The density of Os (hcp) as a function of pressure: locating the target

The question for Os (hcp) is at which pressure its density reaches 22.75 g/cm³, within 0.02 g/cm³. We are answering it with PBE calculations in CP2K. The available settings are 0, 2.5, 5 and 7.5 GPa, and nothing in between can be run.

We started at 0 GPa and got 22.36 g/cm³. Our current value is too low, and pressure raises the density. That tells us which side to search, so the next setting was 2.5 GPa, giving 22.49 g/cm³. A straight line through the last two runs reaches the target at about 7.5 GPa. The nearest setting we can use is 7.5 GPa, which gives 22.75 g/cm³. That result falls inside the tolerance, which completes the search.